**Mo (bcc): choosing the share of Mo replaced by Ru to reach a target volume per atom**

We want to find the share of Mo replaced by Ru at which Mo (bcc) has a volume per atom of 14.42 Å³, give or take 0.06 Å³. The runs use MACE-MPA-0 in MACE 0.3.16. The choice is limited to 0, 25, 50, 75 and 100 %. Runs at other settings are not possible.

A first run at 50 % yields 14.99 Å³. This is too high, and one run does not tell us which way to go, so a second run is made at 100 %. It gives 14.46 Å³. With this result inside the tolerance, the search is complete. It took two runs in total.